The aim here is to find the share of Se replaced by Te at which Rb2Se (antifluorite) attains a Debye temperature of 118.11 K, to within 1.00 K. The answer comes from calculations with PBEsol, run in VASP. Within this study, a crystal can be computed at 0, 33.3, 66.7 and 100 % only.

At 66.7 %, the starting point, the calculation returns 124.06 K.

The value exceeds the target. Since one point alone gives no direction, a further run follows at 33.3 %, yielding 131.22 K.

On a linear estimate from the last two runs, the target lies near 94 %. The nearest setting on offer is 100 %, with a result of 118.48 K.

The value is acceptably close to 118.11 K, and no further runs are required.

All runs mentioned in the preceding account appear in the table below, listed in the order in which they were performed.

```
share replaced (%)  elastic Debye temperature (K)
66.7                                       124.06
33.3                                       131.22
100                                        118.48
```